Worked solution: matching the in-plane stress of NbWS4 (P-6m2) by choice of biaxial strain in the (0001) plane

The task is to find the biaxial strain in the (0001) plane that brings the in-plane stress of NbWS4 (P-6m2) to -2.476 GPa within 0.500 GPa. I use vdW-DF-C09 in SIESTA for each run. Runs are only possible at -1.6, -0.8, +0.8 and +1.6 %.

My first calculation is at +1.6 %, and the result is 4.241 GPa. With the value too high, I use the fact that more stretching needs more tensile stress and pick +0.8 % next. This gives 2.193 GPa. A straight line through the last two runs reaches the target at about -1.02 %. The nearest available setting is -0.8 %, which gives -2.311 GPa. At -0.8 % I obtain -2.311 GPa, which is close enough to -2.476 GPa. The search took three runs.